Which biaxial strain in the (100) plane brings the minimum direct gap of Ga3InSe4 (Cm) to 0.35 eV, within 0.03 eV? PBEsol+D3(BJ) calculations in GPAW give the answer. All crystal structures had been relaxed with another method, r2SCAN+D3(BJ), before these runs. Settings are limited to -1.6, -0.8, 0, +0.8 and +1.6 %.

The search starts at 0 %, which gives 0.63 eV.

This is above the target. With a single run the direction is unclear, so +0.8 % is tried next: 0.45 eV.

A straight line through the last two runs reaches the target at about +1.24 %. The nearest available setting, +1.6 %, gives 0.28 eV.

The results for +0.8 % and +1.6 % lie on either side of the target 0.35 eV, but neither is within tolerance. The closest is +1.6 % at 0.28 eV. A straight line between the two results reaches the target at about +1.27 %.